## Lattice parameter a of K4ZnAs2 (R-3m) as a function of pressure

Problem: find the pressure for which the lattice parameter a of K4ZnAs2 (R-3m) equals 5.6087 Å within a tolerance of 0.0080 Å. Calculations use r2SCAN in GPAW. Consider only 0, 0.5, 1 and 1.5 GPa, since runs at any other setting are not possible here.

The first run, at 0 GPa, gives 5.7137 Å. The current result is too high. It is known that pressure usually shortens the lattice parameters. The search therefore moves to 1 GPa, which gives 5.6071 Å. This meets the target of 5.6087 Å within the tolerance. The search ends after two runs.